Finding a crystal with a given volume per atom among crystals that contain iodine

There are 10 crystals that contain iodine to choose from. The aim is a volume per atom of 41.434 Å³, within 0.800 Å³. Candidates are calculated one after the other with PET-OMat-S+D3(BJ) in UPET 0.3.1. For every candidate, the mean atomic mass is known beforehand. The following table gives it.

| candidate | mean atomic mass (u) |
|---|---|
| HgPbI4 (P3m1) | 152.6 |
| Rb3HI2 (P4/mmm) | 85.2 |
| Sb4SeS3I4 (Pm) | 97.5 |
| CsGeI3 (P4/mbm) | 117.2 |
| Rb2IBrO6 (R3m) | 47.4 |
| PbI2 (P3m1) | 153.7 |
| AsI3 (P6_3) | 113.9 |
| LiAlI4 (Pban) | 90.3 |
| Rb2SnPbI6 (P4/mmm) | 125.8 |
| VI2Cl2 (Cmmm) | 75.1 |

Within crystals that contain iodine, crystals with a higher mean atomic mass mostly show a larger volume per atom. This comes from earlier results. It guides which candidate we try. We start with AsI3. The calculation gives 38.772 Å³. This is below the target. A higher mean atomic mass should help. Rb2SnPbI6 has a mean atomic mass of 125.8 u, and its result is 48.303 Å³. A linear estimate from the last two results points to a mean atomic mass of about 117.2 u. The closest remaining candidate is CsGeI3, with 117.2 u. Its result is 41.235 Å³. This is within the tolerance of the target. This crystal is the one we were looking for.